# Searching crystals that contain oxygen for a target density

Which of 9 crystals that contain oxygen has a density of 5.1 g/cm³, within 0.1 g/cm³? This is found by calculations with PBE in VASP 6.6.1, one candidate at a time. The candidates are listed below, with their known mean atomic mass.

| candidate | structure | mean atomic mass (u) |
|---|---|---|
| SiGeO4 | Cmmm | 27.5 |
| YZr2O2 | I4/mmm | 60.7 |
| SrTi2O4 | P2/m | 35.3 |
| AlO2 | P6/mmm | 19.7 |
| Si9N8O6 | P1 | 20.0 |
| Cs5O3 | Pm-3m | 89.1 |
| SnBi2O | P-3m1 | 138.2 |
| SnPb2O3 | P-6m2 | 96.9 |
| Mg2Zn3O | P6/mmm | 43.5 |

Earlier results for crystals that contain oxygen show that those with a higher mean atomic mass mostly have a higher density. This is used to guide the choice. The first candidate is Cs5O3. Its density comes out as 4.2 g/cm³. The value is too low. The next candidate, SnPb2O3, has a higher mean atomic mass (96.9 u). For it, 5.1 g/cm³ is obtained. This crystal meets the requirement. The search is finished after two runs.